The aim is to find the thickness of a film with (11-20) faces at which TaP (WC type) reaches a mean nearest-neighbour distance of 2.4886 Å, to within 0.0010 Å. We use PBEsol calculations, run in SIESTA. The workflow supports runs at 6.6, 8.3, 10 and 11.6 Å and at no other settings.

We start at 6.6 Å, which gives 2.4611 Å. A first run at the outermost setting gave a value that was too low. The only way to go from there is toward the other end, so we tried 10 Å next and got 2.4829 Å. The last step helped but did not go far enough, so we move on to 11.6 Å. The result there is 2.4890 Å. That falls within the tolerance, which finishes the search after three runs.